Among 11 crystals that contain mercury, one with an elastic constant C33 of 420.7 GPa, within 7.0 GPa, is sought. Calculations use MACE-MPA-0 in MACE, one candidate per run.

Candidate mean nearest-neighbour distances from earlier calculations are tabulated below.

| candidate | mean nearest-neighbour distance (Å) |
|---|---|
| CaHgSeO (P3m1) | 2.4151 |
| BaCaHg2O4 (P4/mmm) | 2.3690 |
| Mn5HgTe6 (P3m1) | 2.7917 |
| Zn5Hg3S8 (P3m1) | 2.3953 |
| CaLi4HgSn2 (R-3m) | 2.8452 |
| Mg3HgTe2S2 (P3m1) | 2.6061 |
| HgSiN2 (P3m1) | 1.8812 |
| Hg7Se5S2 (R3m) | 2.6702 |
| Mg2Zn2HgO5 (R3m) | 2.0181 |
| Mg2ZnHgS4 (I-42m) | 2.4222 |
| TiAg2HgO4 (P-3m1) | 2.0913 |

Within crystals that contain mercury, earlier results link a larger mean nearest-neighbour distance to a lower elastic constant C33 in most cases. The selection relies on this.

First run: Mn5HgTe6, giving 66.1 GPa. To raise the value, a crystal with a smaller mean nearest-neighbour distance is taken: HgSiN2, at 1.8812 Å. Its result is 421.6 GPa. This crystal meets the target of 420.7 GPa within tolerance. The search ends after two runs.